# A target Young's modulus among crystals that contain gallium

The aim is to find, among 12 crystals that contain gallium, a crystal whose Young's modulus comes to 45.9 GPa within 6.0 GPa. The Young's modulus of one candidate at a time is calculated with MACE-MPA-0 in MACE 0.3.16.

For each candidate, the volume per atom is already available from earlier calculations and is collected in the table that follows.

| candidate | structure | volume per atom (Å³) |
|---|---|---|
| AlGaBSb3 | C222_1 | 25.6 |
| Ga4InAs5 | R3m | 24.9 |
| ScTaGa2Ni2 | Pmc2_1 | 15.0 |
| GaInO3 | P6_3/mmc | 12.0 |
| GaAs | zinc blende | 23.6 |
| AlGa2As3 | Imm2 | 23.5 |
| GaInAg2S4 | I-42m | 23.7 |
| Al2GaIn2As5 | Cm | 25.8 |
| BaCaAl2Ga6 | C222 | 21.9 |
| Cs2GaAuI6 | P4/mmm | 41.6 |
| AlGa2InBi3As | Cm | 31.9 |
| YSc4GaN6 | P2/m | 11.8 |

Earlier results for crystals that contain gallium show that those with a larger volume per atom mostly have a lower Young's modulus, and this guided the choice of candidates.

1. The first candidate is Ga4InAs5, which gives 69.9 GPa.
2. The result is too high. A crystal with a larger volume per atom is chosen next, namely AlGaBSb3, with 25.6 Å³, and the calculation gives 65.9 GPa.
3. Since the value lies above the target, the search moves to a larger volume per atom and takes Al2GaIn2As5 (25.8 Å³), which yields 70.5 GPa.
4. The result for Al2GaIn2As5 moved away from the target, against the rule of thumb, which shows that the volume per atom is not all that matters. The search continues from here. To bring the value down, the search turns to AlGa2InBi3As, which has a larger volume per atom of 31.9 Å³. Its result is 40.0 GPa.

This crystal is the one that was looked for, and the search stopped here.